## Matching a target band gap within a set of crystals of space group Cm

Which of 9 crystals of space group Cm has a band gap of 3.46 eV (tolerance 0.20 eV)? Candidates are evaluated sequentially with r2SCAN+D3(BJ)-ATM in the unnamed plane-wave code. Geometries were taken from a preceding PBEsol relaxation.

The following table lists the known mean atomic mass of each candidate.

| candidate | mean atomic mass (u) |
|---|---|
| Mg5ZnO6 | 24 |
| GaInSb2 | 107 |
| AlIn4Sb2P3 | 82 |
| LaScTa2O8 | 56 |
| Sc2AlInN4 | 36 |
| Hg4Se3S | 134 |
| LaScNb2O8 | 41 |
| Y3AlO6 | 39 |
| AlIn3O6 | 47 |

Previous results for crystals of space group Cm establish a tendency for the band gap to be smaller where the mean atomic mass is higher. The search makes use of this.

Initial candidate: AlIn4Sb2P3, with 0.28 eV.

The last value lies below the target. Moving to a lower mean atomic mass, Mg5ZnO6 (24 u) is calculated, and 3.32 eV is obtained.

This crystal meets the criterion. The search ends after two runs.